**Finding the share of Sb replaced by Bi at which V3Sb2 (R-3m) reaches a target maximum zone-centre vibration frequency**

Question: at which share of Sb replaced by Bi does the maximum zone-centre vibration frequency of V3Sb2 (R-3m) reach 252.51 cm⁻¹, within 1.00 cm⁻¹? Calculations with PET-MAD-S 1.6 in UPET answer it. Runs are possible only at 25, 50, 75 and 100 %.

At 25 %, the first result is 270.94 cm⁻¹. The opening run takes an extreme setting. Its value comes out too high, so only the settings on one side stay in play. Next is 50 %, which gives 267.33 cm⁻¹. The last step went the right way but not far enough, so the next run goes on to 100 %. It gives 244.97 cm⁻¹. The last two runs, joined by a straight line, point to about 83 %. The next run, at 75 %, the nearest available setting, gives 251.94 cm⁻¹. The result is close enough to the target of 252.51 cm⁻¹. The search stops here.

The following table gives every run, in the order it was made.

| share replaced (%) | max. vibration at Γ (cm⁻¹) |
|---|---|
| 25 | 270.94 |
| 50 | 267.33 |
| 100 | 244.97 |
| 75 | 251.94 |